The change in volume per atom was to come to 3.169 %, within 0.200 %, for one of 12 point defects in crystals that contain oxygen. The candidates were calculated singly with PBEsol in the unnamed plane-wave code.

Values of the distance to the site's neighbours from earlier calculations are given below for all candidates.

```json
[
  {"candidate": "NiCuO4", "crystal structure": "Imma", "defect": "Al-doped, cell of 24 atoms", "mean distance to neighbours (Å)": 1.90},
  {"candidate": "HfO2", "crystal structure": "P2_1/c", "defect": "Na-doped, cell of 24 atoms", "mean distance to neighbours (Å)": 2.33},
  {"candidate": "BaSrZr2O6", "crystal structure": "I-42m", "defect": "Nb-doped, cell of 40 atoms", "mean distance to neighbours (Å)": 2.03},
  {"candidate": "MgMoO4", "crystal structure": "C2/m", "defect": "V-doped, cell of 24 atoms", "mean distance to neighbours (Å)": 1.72},
  {"candidate": "Sr2CrClO4", "crystal structure": "Pbcm", "defect": "Se-doped, cell of 32 atoms", "mean distance to neighbours (Å)": 3.48},
  {"candidate": "LiNbO3", "crystal structure": "R-3", "defect": "S-doped, cell of 40 atoms", "mean distance to neighbours (Å)": 2.39},
  {"candidate": "AlGaCu2O4", "crystal structure": "C2/m", "defect": "Cd-doped, +2.4% biaxial strain in the (10-10) plane, cell of 32 atoms", "mean distance to neighbours (Å)": 2.17},
  {"candidate": "Al4CO4", "crystal structure": "Cmc2_1", "defect": "12.5% Pb", "mean distance to neighbours (Å)": 2.30},
  {"candidate": "CoPtO2", "crystal structure": "R-3m", "defect": "Ni-doped, cell of 28 atoms", "mean distance to neighbours (Å)": 1.93},
  {"candidate": "AlAgO2", "crystal structure": "P6_3/mmc", "defect": "As-doped, cell of 32 atoms", "mean distance to neighbours (Å)": 2.07},
  {"candidate": "LiNbO2", "crystal structure": "P6_3/mmc", "defect": "W-doped, cell of 32 atoms", "mean distance to neighbours (Å)": 2.10},
  {"candidate": "CdSiSnO5", "crystal structure": "C2/c", "defect": "Al-doped, cell of 32 atoms", "mean distance to neighbours (Å)": 1.76}
]
```

Earlier results for point defects in crystals that contain oxygen showed that those with a larger distance to the site's neighbours mostly had a larger change in volume per atom. This guided the choice of candidates.

Al-doped CdSiSnO5 came first and gave a change in volume per atom of 0.877 %. The result was too low. Next came Al4CO4 with 12.5% Pb, with a larger distance to the site's neighbours of 2.30 Å, which gave 5.477 %. A linear estimate from the last two results pointed to a distance to the site's neighbours of about 2.03 Å. The nearest remaining candidate was Nb-doped BaSrZr2O6 (2.03 Å), which gave -0.709 %. A straight line through the last two results put the target at a distance to the site's neighbours of about 2.20 Å. Of the candidates left, Cd-doped AlGaCu2O4 came nearest, at 2.17 Å, and gave 3.210 %. This was the crystal that was sought, and the search stopped after four runs.